# Search among crystals that contain arsenic for a target Debye temperature

Aim of this series: pick out, from 10 crystals that contain arsenic, a crystal with a Debye temperature of 340 K within 10 K, calculating one candidate at a time with PBE in VASP. Earlier calculations had given the mean nearest-neighbour distance for every candidate. These values are listed below.

<table>
<tr><th>candidate</th><th>structure</th><th>mean nearest-neighbour distance (Å)</th></tr>
<tr><td>Ga3BAs4</td><td>P-43m</td><td>2.2852</td></tr>
<tr><td>Al2AsP</td><td>P-4m2</td><td>2.4177</td></tr>
<tr><td>Al2AsN</td><td>P3m1</td><td>2.0632</td></tr>
<tr><td>Na4VSbAs4</td><td>I222</td><td>2.6594</td></tr>
<tr><td>Mo2AsP</td><td>Pmn2_1</td><td>2.4876</td></tr>
<tr><td>Al2BAs3</td><td>P3m1</td><td>2.2866</td></tr>
<tr><td>MgHfAs2</td><td>I-42d</td><td>2.6103</td></tr>
<tr><td>GaInAsN</td><td>I2_12_12_1</td><td>2.2121</td></tr>
<tr><td>AlGaSbAs</td><td>Cm</td><td>2.5410</td></tr>
<tr><td>NaBeAs</td><td>half-Heusler</td><td>2.5341</td></tr>
</table>

Guide for the choice: in earlier results for crystals that contain arsenic, those with a larger mean nearest-neighbour distance mostly had a lower Debye temperature.

Started with AlGaSbAs, which gave 297 K.

Result too low. Moved to a smaller mean nearest-neighbour distance with Mo2AsP (2.4876 Å): 465 K.

Linear estimate from the last two results: target at a mean nearest-neighbour distance of about 2.5273 Å. Closest remaining candidate was NaBeAs (2.5341 Å). Result: 336 K.

That matched the target of 340 K within the tolerance, and the search among crystals stopped here.